We look among 8 crystals of space group P3m1 for one with a density of states near the Fermi level of 0.69 states/eV per atom, within 0.02 states/eV per atom. The density of states near the Fermi level is calculated with LDA in VASP 6.6.1, one candidate after another. These calculations start from structures relaxed with rVV10, not with the method used for the properties themselves. As a guide, the following table lists the known mean atomic mass of each candidate.

| candidate | mean atomic mass (u) |
|---|---|
| WSnS4 | 71.80 |
| SnC | 65.36 |
| TiC | 29.94 |
| Si3SnPbC3 | 55.77 |
| WSnTe4 | 135.49 |
| SiC | 20.05 |
| TaC | 96.48 |
| WSnSe4 | 103.07 |

To guide the choice, we rely on earlier results for crystals of space group P3m1: in these, a higher mean atomic mass is mostly found together with a higher density of states near the Fermi level.

For WSnSe4, the first candidate, the calculation yields 0.32 states/eV per atom. To raise the value, the next candidate is WSnTe4, with a higher mean atomic mass, namely 135.49 u. Its result is 0.68 states/eV per atom. This value lies within the tolerance of the target, so this crystal is the one we were looking for.